La2SeO2 (P-3m1): setting the band gap by adjusting the biaxial strain in the (10-10) plane

You wanted to know what biaxial strain in the (10-10) plane brings the band gap of La2SeO2 (P-3m1) to 2.234 eV, give or take 0.006 eV. I ran PBEsol calculations in FLEUR to find out. I should mention that I'm limited to -0.5, 0, +0.5 and +1 %, and runs at any other setting aren't possible.

To begin with I did a run at -0.5 % and got 2.352 eV. The first run used a setting at one end of the range, and its result was too high. That leaves only the settings on one side, so I tried +0.5 % next, which gave 2.293 eV. That step went the right way but not far enough, so I went further, to +1 %, which gave 2.235 eV. So +1 % does the job, giving 2.235 eV against the target of 2.234 eV, and it took three runs.